Which of 16 point defects in crystals that contain aluminium has a maximum gap near the Fermi level of 0.76 eV, within 0.10 eV? We calculate the maximum gap near the Fermi level with LDA in the unnamed plane-wave code, one candidate at a time.

For each candidate, the distance to the site's neighbours is already known from earlier calculations:

| candidate | crystal structure | defect | mean distance to neighbours (Å) |
|---|---|---|---|
| ScAlGaInO6 | R3 | Mg-doped, cell of 40 atoms | 2.0939 |
| AlGaBi2O6 | R3 | Ti-doped, cell of 40 atoms | 2.1117 |
| AlGa2N3 | P3m1 | Sn-doped, cell of 48 atoms | 2.0704 |
| AlGaCu2Se4 | I-4 | Sb-doped, cell of 32 atoms | 2.5116 |
| GaAlAs2 | Cm | Hg-doped, cell of 24 atoms | 2.5601 |
| LaYAl2O6 | R32 | Pb-doped, cell of 40 atoms | 2.1993 |
| Al3GaO6 | R3 | Sn-doped, cell of 40 atoms | 2.1668 |
| Al2Ga2As3P | R3m | Zn-doped, cell of 32 atoms | 2.3756 |
| YScAl2O6 | R3 | Hg-doped, cell of 40 atoms | 2.2624 |
| Al2GaP3 | P3m1 | Zn-doped, cell of 24 atoms | 2.3272 |
| AlGaInAs3 | Cm | Sn-doped, cell of 36 atoms | 2.6214 |
| GaAlP2 | R3m | 25% Si | 2.2944 |
| Al2AsP | P3m1 | Be-doped, cell of 48 atoms | 2.2338 |
| AlGaO3 | R3c | 12.5% Si | 1.8131 |
| AlGa3P4 | P-43m | Sn-doped, cell of 32 atoms | 2.5008 |
| Al2O3 | R-3c | Zn-doped, cell of 40 atoms | 2.0114 |

Earlier results for point defects in crystals that contain aluminium guide the search. In these crystals, the maximum gap near the Fermi level is mostly smaller when the distance to the site's neighbours is larger. We begin with Sn-doped AlGaInAs3 and obtain 0.38 eV. The value falls short, so the search moves to a smaller distance to the site's neighbours. Hg-doped GaAlAs2, at 2.5601 Å, returns 0.73 eV. This crystal is therefore the one the search looks for.